The aim of this part of the work was to locate the biaxial strain in the (100) plane for which the mean nearest-neighbour distance of W2Mo2Se7S (Cm) equals 2.4883 Å within a tolerance of 0.0009 Å. The calculations were carried out with PBE+D3(BJ) in the unnamed plane-wave code. Since runs are possible only at -1.5, -0.75, 0, +0.75 and +1.5 %, the answer is restricted to these values.

The first calculation, at +1.5 %, gives 2.5071 Å.

It is known that stretching a crystal usually moves its atoms apart. As the current result was too high, this pointed to +0.75 % as the next setting, and the run there gave 2.5022 Å.

The straight line defined by the last two results crosses the target at approximately −1.38 %, so the next run was made at −1.5 %, the nearest available setting. It yields 2.4887 Å.

This is close enough to the target of 2.4883 Å to fall within the tolerance, which ended the search.